**Determination of the biaxial strain in the (001) plane at which BaSrTi2O6 (Amm2) attains a specified strain normal to the plane**

The biaxial strain in the (001) plane at which the strain normal to the plane of BaSrTi2O6 (Amm2) reaches 0.955 %, within 0.100 %, is sought. It is determined by calculations with r2SCAN in the unnamed code. Calculations are available only at the settings -2.4, -1.2, +1.2 and +2.4 %.

A first calculation is made at +1.2 %, with the result -0.581 %. So far the value is too low. It is known that a crystal that is stretched in a plane usually gets thinner across it, and the search is therefore moved to -2.4 %, where 1.419 % results.

A linear estimate from the last two results places the target near -1.6 %. The closest setting available is -1.2 %, which yields 0.687 %. No available setting gives a result within the tolerance. The target of 0.955 % lies between the results for -2.4 % and -1.2 %, which are neighbouring settings, but neither result is close enough. The closest is obtained at -1.2 %, with 0.687 %. A straight line between the two results reaches the target at about -1.6 %.

The runs described above are listed below in the order in which they were carried out.

```
strain (%)  normal strain (%)
1.2                    -0.581
-2.4                    1.419
-1.2                    0.687
```